The task is to find the pressure at which Fe2PdPt (Cmmm) has a density of 13.55 g/cm³, within 0.03 g/cm³. Each trial is a PET-OMat-S calculation in UPET 0.3.1. Runs are available at 0, 2, 4, 6 and 8 GPa only, so the answer must be sought among these settings.

Starting at 0 GPa, the result is 12.35 g/cm³. Our value is too low at this stage. Since pressure raises the density, the next setting to try is 2 GPa, and it gives 13.35 g/cm³. Not far enough yet, although the direction is right. A run further on, at 4 GPa, returns 13.45 g/cm³. Drawing a straight line through the two most recent results, we expect the target near 6.0 GPa. We therefore run at 6 GPa, the closest setting to hand, and obtain 13.54 g/cm³. The value is now close enough to 13.55 g/cm³, and no further runs are needed.